# Finding a crystal with a chosen formation energy among crystals that contain hafnium

We calculate the formation energy of 13 crystals that contain hafnium one by one with PET-OMat-S in UPET 0.3.1 until one reaches -0.8091 eV/atom within 0.0500 eV/atom. Previous calculations already determine the mean nearest-neighbour distance for every candidate, which the table summarises.

\begin{tabular}{lrr}
\hline
candidate & structure & mean nearest-neighbour distance (Å) \\
\hline
Hf2Ti2VN5 & I4mm & 2.119 \\
Hf2Mo2CN3 & P-6m2 & 2.236 \\
HfSi & zinc blende & 2.622 \\
Hf2Pd & I4/mmm & 2.892 \\
HfW3Si3Ge & Pm & 2.542 \\
Hf5CoSn3 & P6\_3/mcm & 2.778 \\
Hf6C5N & C2/m & 2.310 \\
Hf2GeN4 & P2\_1/m & 1.955 \\
Hf3Ti2Ge3 & P6\_3/mcm & 2.711 \\
HfTaRu4Si4 & P4/mmm & 2.471 \\
ZrHfS4 & Pc & 2.538 \\
HfTiMoN3 & Imm2 & 2.147 \\
HfSnS4 & Cmmm & 2.524 \\
\hline
\end{tabular}

For crystals that contain hafnium, earlier results link a larger mean nearest-neighbour distance to a mostly higher formation energy, and the search relies on this link. Our first calculation, for Hf3Ti2Ge3, gives a formation energy of -0.7362 eV/atom. Since the result is too high, the next candidate has a smaller mean nearest-neighbour distance. We choose HfSi (2.622 Å) and obtain 0.5030 eV/atom. The rule of thumb fails for HfSi, whose result moves away from the target. Other factors besides the mean nearest-neighbour distance play a part. To bring the result down, we take a crystal with a smaller mean nearest-neighbour distance, namely Hf2GeN4 at 1.955 Å. Its result is -1.0455 eV/atom. A straight line through the last two results puts the target at a mean nearest-neighbour distance of about 2.057 Å. Of the remaining candidates, Hf2Ti2VN5 comes closest, with 2.119 Å, and gives -1.6200 eV/atom. Contrary to the rule of thumb, Hf2Ti2VN5 takes the result further from the target, which shows that the mean nearest-neighbour distance is not all that counts. To bring the result up, we take a crystal with a larger mean nearest-neighbour distance, namely HfSnS4 at 2.524 Å. Its result is -0.8408 eV/atom. With this value within the tolerance, the search has found its crystal after five runs.